Using PBE+D3 in CP2K 2026.2, we searched for the strain along [001] under uniaxial stress at which KLaSn2O6 (P4/mmm) has a band gap of 1.320 eV, within 0.010 eV. We took the structures from earlier relaxations with PBEsol. Only -2, -1, 0, +1 and +2 % are available as settings for the runs.

A first calculation at +2 % yields 1.175 eV. Since the first run used an extreme setting and came out too low, the search could only continue in one direction. +1 % was next and gave 1.238 eV. The linear estimate is -0.3 %. The nearest setting we can use is 0 %. It gives 1.295 eV. We went further in the same direction, to -2 %. This gives 1.417 eV. The target lies between the results at -2 % and 0 %. The next run is at -1 %, between the two. It gives 1.355 eV. The target of 1.320 eV lies between the results for -1 % and 0 %. These settings are neighbours. Neither result is within the tolerance, so the search ends without a match. The closest result, 1.295 eV, came from 0 %. Interpolating linearly between the two gives about -0.4 %.